Which share of P replaced by As gives GaInP2 (Pmc2_1) a mean nearest-neighbour distance of 2.54 Å within 0.01 Å? Calculations with PBE in VASP 6.6.1 answer this. No settings other than 0, 25, 50, 75 and 100 % can be run.

The search begins at 50 %, with a result of 2.46 Å.
This is too low, and one run does not show which way to go. A second run at 25 % gives 2.45 Å.
The result moved away from the target. Reversing direction, the next run at 75 % returns 2.49 Å.
The last step went the right way but not far enough. Going further, to 100 %, gives 2.54 Å.
This is within the tolerance, so the search ends after four runs.